Finding a crystal of the right formation energy among crystals of space group P3m1 that contain sulfur

The task is to find which of 15 crystals of space group P3m1 that contain sulfur has a formation energy of −0.2567 eV/atom, within 0.0400 eV/atom. The formation energy is calculated for one candidate at a time, with r2SCAN+D3(BJ) in GPAW. Each candidate's mean atomic mass is known already. These values are listed below.

```json
[
  {"candidate": "TaWSe3S", "mean atomic mass (u)": 106},
  {"candidate": "ReMo3Se2S6", "mean atomic mass (u)": 69},
  {"candidate": "ZrSnS4", "mean atomic mass (u)": 56},
  {"candidate": "TiSn2Se2S4", "mean atomic mass (u)": 63},
  {"candidate": "TiTaSnS6", "mean atomic mass (u)": 60},
  {"candidate": "LiAlS2", "mean atomic mass (u)": 25},
  {"candidate": "NbMo2Se3S3", "mean atomic mass (u)": 69},
  {"candidate": "Bi3Sb3Se4S2", "mean atomic mass (u)": 114},
  {"candidate": "TiWSeS3", "mean atomic mass (u)": 68},
  {"candidate": "Mo4TeSe4S3", "mean atomic mass (u)": 77},
  {"candidate": "W4TeSe4S3", "mean atomic mass (u)": 106},
  {"candidate": "WMoSeS3", "mean atomic mass (u)": 76},
  {"candidate": "GaTlS2", "mean atomic mass (u)": 85},
  {"candidate": "Pt2SnSe3S3", "mean atomic mass (u)": 94},
  {"candidate": "Ga4Hg4Se7S", "mean atomic mass (u)": 104}
]
```

Earlier results for crystals of space group P3m1 that contain sulfur show that those with a higher mean atomic mass mostly have a higher formation energy, and we use this to guide the choice of the next candidate.

The search starts with Mo4TeSe4S3, for which the result is −0.7922 eV/atom.

That is too low, so the next candidate should have a higher mean atomic mass: TaWSe3S, with 106 u, which gives −0.8667 eV/atom.

Contrary to the rule of thumb, TaWSe3S takes us further from the target. The mean atomic mass evidently does not decide everything, and we go on from here. Since the result is below the target, we turn to a crystal with a higher mean atomic mass, namely Bi3Sb3Se4S2 (114 u). It gives −0.2473 eV/atom.

This crystal satisfies the target of −0.2567 eV/atom, which ends the search.